Searching films with (001) faces that contain oxygen for a crystal of given electron affinity

Which of 16 films with (001) faces that contain oxygen has an electron affinity of 1.76 eV, within 0.20 eV? The electron affinity is computed one candidate at a time with PBE in Quantum ESPRESSO.

Previous calculations provide the band gap for each candidate, listed below.

```
candidate     crystal structure                   film  band gap (eV)
HfSnO4(001)              P2_1/c                  8.1 Å           2.19
GeSnO4(001)              P2_1/c                 10.3 Å           1.04
Ge5S2O8(001)                  –  9 Å, S at the surface           1.48
TiO2(001)                rutile                  7.4 Å           1.54
La4Y2O9(001)               C2/m                  8.8 Å           3.44
LaAsO3(001)              P2_1/m                 12.1 Å           2.68
LiInO2(001)            I4_1/amd                  9.5 Å           1.07
ZnO(001)              rock salt                 10.8 Å           0.73
MgWO4(001)                 P2/c                  7.5 Å           2.83
LaLuO3(001)                Pnma                 11.6 Å           3.12
TeO2(001)            P2_12_12_1                 17.6 Å           2.97
KClO4(001)                    –  7 Å, O at the surface           5.50
SrMoO4(001)              I4_1/a                  9.1 Å           3.66
BaO2(001)                I4/mmm                  3.5 Å           2.75
HfTiO4(001)                C2/m                 13.1 Å           3.18
NaTaO3(001)                Pnma                  8.3 Å           2.34
```

Among films with (001) faces that contain oxygen, those with a larger band gap have mostly had a smaller electron affinity in earlier results. That guides which candidate to try.

Starting with HfTiO4(001): 3.50 eV. Too high. A larger band gap should help, so KClO4(001) (5.50 eV) comes next and yields 1.94 eV. So this one matches 1.76 eV, and the search ends here.